A worked search: matching a target density of states near the Fermi level among crystals of three elements

We want to find, among 11 crystals of three elements, a crystal with a density of states near the Fermi level of 0.12 states/eV per atom, allowing 0.01 states/eV per atom either way. The density of states near the Fermi level is calculated for one candidate after another with HSE06 in the unnamed code. The structures used here were relaxed beforehand with r2SCAN+rVV10, another method.

Before starting, it helps to list what we already know: the mean atomic mass of every candidate.

```
candidate,structure,mean atomic mass (u)
Ga2Fe2O5,P-3m1,36.79
Zr2TaS6,C2/m,61.75
MnGeTe3,R-3,102.07
In2Ge2S5,P-3m1,59.47
PtMoTe4,P-6m2,133.57
MoSnTe4,P-6m2,120.84
TaMo2S6,C2/m,62.80
TaPt2S6,C2/m,84.83
NbMoTe4,P-6m2,116.54
Ti2TaS6,C2/m,52.12
In2Ge2Te5,P-3m1,112.54
```

Earlier results for crystals of three elements show that those with a higher mean atomic mass mostly have a higher density of states near the Fermi level. We can use this to guide our choice. We start with Ti2TaS6. The calculation gives 0.29 states/eV per atom. To bring the value down toward the target, we try Ga2Fe2O5, with a lower mean atomic mass of 36.79 u. The result is 0.12 states/eV per atom. This lies within the tolerance, so the search ends with this crystal.